**Search over strain along [001] under uniaxial stress for a given uniaxial stress of PdPtSiGe (Pm)**

The aim is to find the strain along [001] under uniaxial stress at which the uniaxial stress of PdPtSiGe (Pm) reaches 0.6 GPa, within 0.1 GPa. This is determined from SevenNet-l3i5 calculations in SevenNet 0.13.0. No runs can be made at settings other than -2, -1, +1 and +2 %.

The search begins at +2 %, which gives 1.4 GPa. The last result is too high. Given that more stretching needs more tensile stress, the search moves to -1 %. This setting yields -0.7 GPa. The last two runs define a straight line that meets the target at about +0.9 %. Running at the nearest available setting, +1 %, gives 0.7 GPa. This is within the tolerance, and the search ends here.